Search for the pressure at which W3MoO12 (I4mm) reaches a given lattice parameter c

The search looks for the pressure that brings the lattice parameter c of W3MoO12 (I4mm) to 7.8935 Å within 0.0080 Å, using r2SCAN calculations in VASP. Only the settings 0, 2, 4 and 6 GPa are available for runs.

At 0 GPa, the first calculation gives 7.9636 Å.
So far the value is too high. Given that pressure usually shortens the lattice parameters, 2 GPa is run next and produces 7.8951 Å.
This meets the target 7.8935 Å within the tolerance. The search ends here, after two runs.